Which pressure gives SiHCl2 (P2_1/c) a minimum direct gap of 4.70 eV, within 0.01 eV? We address this with r2SCAN+rVV10 calculations in the unnamed plane-wave code. Calculations are available only at 0, 2, 4 and 6 GPa.

We begin with 0 GPa, which gives 4.96 eV. A value that is too high results from the first, extreme setting. Only the settings on one side stay in play. 4 GPa follows and gives 4.77 eV. A straight line through the last two runs reaches the target near 5.5 GPa. The nearest available setting is 6 GPa. It gives 4.70 eV. This agrees with the target within the tolerance, and the search ends.